## Which biaxial strain in the (0001) plane yields the wanted density in Si13Ge (R3m)

Which biaxial strain in the (0001) plane gives Si13Ge (R3m) a density of 2.43 g/cm³? A deviation of up to 0.01 g/cm³ is accepted. The density is calculated with PBEsol in Quantum ESPRESSO 7.5. The choice of setting is limited to 0, +1.2, +2.4 and +3.6 %.

A first calculation at 0 % gives 2.57 g/cm³. The value so far is too high. Since stretching a crystal usually lowers its density, the next setting is +2.4 %. It gives 2.48 g/cm³. A straight line through the last two results points to +3.7 %. The nearest setting we can use is +3.6 %. It gives 2.43 g/cm³. This is within the tolerance. The search ends.

Here are all the runs, in the order they were done.

| strain (%) | density (g/cm³) |
|---|---|
| 0 | 2.57 |
| 2.4 | 2.48 |
| 3.6 | 2.43 |